The question addressed was at which biaxial strain in the (0001) plane the volume per atom of ZrHfCN (P-6m2) attains 12.006 Å³, within 0.030 Å³. It was answered by PBE calculations performed with VASP. For this search, computations are limited to the settings -3, -2, -1 and 0 %.

The starting point was -1 %, for which 12.197 Å³ was found. A value that is too high has been obtained up to this point. Since stretching a crystal usually gives it more volume, the setting -3 % is selected next, and the result is 11.810 Å³. Drawing a straight line through the last two points yields about -2.0 % for the target. The next run was therefore performed at -2 %, giving 12.001 Å³. The tolerance is met, and the search is concluded with three runs in total.